### Finding the pressure that gives ZrC (NiAs type) a prescribed volume per atom

The volume per atom of ZrC (NiAs type) is to be brought to 12.626 Å³, with a tolerance of 0.050 Å³, by varying the pressure. All values are obtained from r2SCAN calculations in VASP. It is assumed that runs are possible at 0, 5, 10 and 15 GPa and at no other settings.

At 0 GPa, the calculation yields 13.053 Å³. It is known that pressure lowers the volume per atom. With the current value too high, the setting is therefore moved to 5 GPa, and 12.779 Å³ is obtained. If the last two points are joined by a straight line, the target is met at roughly 7.8 GPa. At 10 GPa, the nearest setting that can be used, the result is 12.532 Å³. The target of 12.626 Å³ cannot be met with the available settings. It falls between the results for the adjacent settings 5 GPa and 10 GPa, neither of which is close enough. The setting 10 GPa is the nearest, with 12.532 Å³. By straight-line interpolation, the target would be reached at about 8.1 GPa.